We want the pressure at which the volume per atom of Sn (Pm-3m) reaches 26.068 Å³, within 0.100 Å³, and we find it with PBEsol calculations in Quantum ESPRESSO. We can only run calculations at 0, 2, 4 and 8 GPa, so those are the settings we have to work with.

The first run, at 8 GPa, gives 24.880 Å³. Right now we are too low. Here the physics helps: pressure lowers the volume per atom. That points us to 2 GPa, which gives 26.870 Å³. Fitting a straight line to the last two results, we land at roughly 4.4 GPa. The closest setting is 4 GPa, and there we get 26.065 Å³. That is within the tolerance, so we stop here after three runs.